Looking through tin-doped crystals for the change in volume per atom we are after

Here is the question. Which of these 15 tin-doped crystals has a change in volume per atom of 0.490 %, within 0.100 %? We calculate the change in volume per atom one candidate at a time, with PET-MAD-S 1.6+D3(BJ) in UPET.

From earlier calculations, we already know the distance to the site's neighbours of each candidate. Here they are.

| candidate | crystal structure | defect | mean distance to neighbours (Å) |
|---|---|---|---|
| Al3Ga2SbAs4 | R3m | Sn-doped, cell of 30 atoms | 2.6890 |
| Al2InN3 | Cmc2_1 | Sn-doped, cell of 24 atoms | 2.0527 |
| InSiTe3 | P-31m | Sn-doped, cell of 30 atoms | 3.0511 |
| Si5Ge3C2 | C2 | Sn-doped, cell of 30 atoms | 2.2049 |
| Al4Ga4SbAs7 | Pm | Sn-doped, cell of 32 atoms | 2.6009 |
| Sc3AlN4 | I4/mmm | Sn-doped, cell of 32 atoms | 2.2211 |
| AlInCdO4 | R3m | Sn-doped, cell of 28 atoms | 2.0188 |
| Sc2Ga3InN6 | Pm | Sn-doped, cell of 24 atoms | 2.1912 |
| InP | zinc blende | Sn-doped, cell of 32 atoms | 2.7040 |
| ScAl3C3 | P6_3/mmc | Sn-doped, cell of 56 atoms | 2.1565 |
| GaBP2 | R3m | Sn-doped, cell of 28 atoms | 2.4070 |
| InAgSe2 | I-42d | Sn-doped, cell of 32 atoms | 2.5809 |
| GaSb | zinc blende | Sn-doped, cell of 32 atoms | 2.5895 |
| GaAlN2 | P3m1 | Sn-doped, cell of 32 atoms | 2.0346 |
| Ga3In3Sb4P2 | C222 | Sn-doped, cell of 24 atoms | 2.7846 |

Here is a rule of thumb for tin-doped crystals. When the distance to the site's neighbours is larger, the change in volume per atom is mostly smaller. Earlier results support this, and we use it to choose.

1. First up is Sn-doped Al3Ga2SbAs4, which gives 1.761 %.
2. Too high. We move to Sn-doped Ga3In3Sb4P2, whose distance to the site's neighbours is larger at 2.7846 Å. That gives 0.452 %.

That is close enough to the target. This crystal is the one, and it took two runs to find.